### Selection of crystals that contain tellurium by minimum direct gap

Question: which of 14 crystals that contain tellurium has a minimum direct gap of 1.91 eV, within 0.07 eV? Method: PBE in the unnamed plane-wave code, one candidate per run.

Below is the formation energy for every candidate. These values were calculated earlier.

| candidate | formation energy (eV/atom) |
|---|---|
| Ge4Te2SeS (P2/m) | −0.120 |
| MoTe3O12 (P4/m) | −0.961 |
| LiYTe2 (R3m) | −1.052 |
| LiBiTe2 (R-3m) | −0.525 |
| Mg5Hg2Te6Se (Imm2) | −0.713 |
| GeSnTe2 (C2/m) | −0.164 |
| Sn2PbTe2Se (P3m1) | −0.373 |
| Sc2Ge2Te5 (Cm) | −0.681 |
| Cd6Te2SeS3 (P31m) | −0.553 |
| CdPb4Te2Se3 (Cm) | −0.468 |
| Mg6Te2SeS3 (P31m) | −1.180 |
| SnPbTeS (R3m) | −0.395 |
| Cs2LaYZn2Te6 (C2/m) | −1.143 |
| KFeTe2 (C2/c) | −0.472 |

Earlier data on crystals that contain tellurium link the formation energy to the minimum direct gap. A higher formation energy there mostly means a smaller minimum direct gap. This directs the search.

First candidate: LiBiTe2, with a minimum direct gap of 1.09 eV.

Too low. MoTe3O12 is chosen next for its lower formation energy of −0.961 eV/atom. The result is 0.68 eV.

The result for MoTe3O12 moved away from the target, against the rule of thumb. The formation energy is not all that counts. To bring the value up, we select Cs2LaYZn2Te6, whose formation energy of −1.143 eV/atom is lower, and obtain 1.53 eV.

The value falls short. Moving to a lower formation energy, the next candidate is Mg6Te2SeS3 (−1.180 eV/atom). It gives 1.95 eV.

Mg6Te2SeS3 meets the target with 1.95 eV.